On the thickness of a film with (110) faces required for a given mean nearest-neighbour distance of BN (zinc blende)

The aim was a mean nearest-neighbour distance of 1.48 Å for BN (zinc blende), to within 0.01 Å, by adjusting the thickness of a film with (110) faces. The calculations used MACE-MPA-0 in MACE 0.3.16. No settings other than 5.1, 9, 12.8 and 16.6 Å can be used for the runs.

At 12.8 Å, the calculation gives 1.54 Å. Too high, but with only one run the direction is unknown. A run at 5.1 Å gave 1.48 Å. This lies within the tolerance, so the search ends here.